Here we search 10 crystals that contain magnesium for a minimum direct gap of 1.4 eV. The tolerance is 0.1 eV. We calculate one candidate after the other with LDA in VASP. We did not relax the structures with the same method. That step was done with r2SCAN.

The table below gives the known mean atomic mass of each candidate.

```
candidate           mean atomic mass (u)
MgPb2Te2Se (I4mm)                    129
MgCdSe2 (R-3m)                        74
NaMgF3 (Pnma)                         21
MgZn4O5 (I-4m2)                       37
Mg2Zn2SeS3 (P3m1)                     44
MgV2O6 (C2/m)                         25
BaMgZrHfO6 (I-4)                      53
MgCd2HgSe4 (Cm)                       96
Mg2Zn2CdTe5 (Imm2)                    93
MgZn2Te3 (Imm2)                       90
```

Earlier results for crystals that contain magnesium show that those with a higher mean atomic mass mostly have a smaller minimum direct gap. We use this to guide the choice.

First candidate: MgCd2HgSe4. Its minimum direct gap is 0.4 eV.

This is too low, so we go to a crystal with a lower mean atomic mass. That is MgZn2Te3, with 90 u. Its result is 1.4 eV.

This is the crystal we were looking for.